Goal: find the strain along [010] under uniaxial stress at which the minimum direct gap of AlIn2Se3 (P1) reaches 0.695 eV, within 0.010 eV. Calculations with LDA in Quantum ESPRESSO answer this. Structures were relaxed beforehand with HSE06+D3. Calculations are available at 0, +1.2, +2.4 and +3.6 % and at no other settings.

Starting at +2.4 %: 0.600 eV.

Too low. With one point the direction is unknown, so the next run is at +1.2 %, giving 0.691 eV. This is within the tolerance, so the search ends.